This part of the work searches over biaxial strain in the (001) plane for SnO (P4/nmm) until its mean nearest-neighbour distance matches 2.227 Å to within 0.001 Å, using PBE+D3(BJ) calculations in the unnamed plane-wave code. Runs are only possible at -2.25, -1.5, -0.75 and 0 %.

The first run, at 0 %, gives 2.241 Å. Our current value is too high, and stretching a crystal usually moves its atoms apart. That tells us which side to search, so the next setting was −1.5 %, giving 2.227 Å. That result falls inside the tolerance, which completes the search.